For ZrTiO4 (I-4m2), the biaxial strain in the (001) plane is sought at which the maximum zone-centre phonon frequency without LO shift equals 562.7 cm⁻¹, with a tolerance of 4.0 cm⁻¹. The values are obtained from calculations with PBE in VASP 6.6.1. Results can be obtained at 0, +1.5, +3 and +4.5 %, and at no other settings.

A first calculation is carried out at +3 % and returns 571.7 cm⁻¹. The value exceeds the target, but one run gives no indication of the direction to take. A second run at +1.5 % gives 603.5 cm⁻¹. The last step went in the wrong direction. The next run is therefore made at +4.5 %, on the other side, and gives 561.9 cm⁻¹. The target is thereby reached within the tolerance, and the search closes after three runs.